## Screening crystals that contain tungsten for a set density

Among 11 crystals that contain tungsten, we are looking for one whose density is 6.674 g/cm³, to within 0.100 g/cm³. Each candidate is calculated in turn with MACE-MPA-0+D3(BJ) in MACE. We already know the mean atomic mass of all candidates, as the following table shows.

```
candidate,structure,mean atomic mass (u)
WMo3Se4S4,P3m1,76.3
WMoSe3S,Pm,91.5
WMo3S8,Imm2,60.7
W2MoS6,Cm,72.9
WMo2Se3S3,Cm,78.8
ZrWN2O2,C2/m,55.8
WSeS,P-3m1,98.3
W2SeS3,P-3m1,90.5
WMo3TeS7,P3m1,68.6
WTeS,P6_3mc,114.5
Al3In3WO12,R3,42.2
```

When choosing among crystals that contain tungsten, it helps that a higher mean atomic mass has mostly gone with a higher density in earlier results for such crystals. We let this guide the search. Our first calculation is for Al3In3WO12, with a result of 6.316 g/cm³. The result is below the target. We therefore move to a higher mean atomic mass and try ZrWN2O2 (55.8 u), which gives 6.464 g/cm³. Joining the last two results with a straight line points to a mean atomic mass of about 75.1 u. Among the remaining crystals, WMo3Se4S4 is closest with 76.3 u. It yields 6.668 g/cm³. This is the crystal that meets the target, found after three runs.